Finding the share of S replaced by Se that gives HfS2 (CdI2 type) the density we want

For HfS2 (CdI2 type), we look for the share of S replaced by Se that brings the density to 6.0 g/cm³, within 0.1 g/cm³. Each run uses PET-MAD-S 1.6+D3(BJ) in UPET. We can only run calculations at 0, 25, 50, 75 and 100 %, so those are the settings we have to work with.

The first run, at 100 %, gives 7.4 g/cm³. Starting at an end of the range, we get a value that is too high. That leaves one direction to search in. 75 % comes next and gives 7.1 g/cm³.

We're heading the right way and need to go further, so we run 25 % and get 6.4 g/cm³. Good direction, too short a step. We go further, to 0 %, and get 6.0 g/cm³. This one lands close enough to 6.0 g/cm³, inside the tolerance, and the search ends.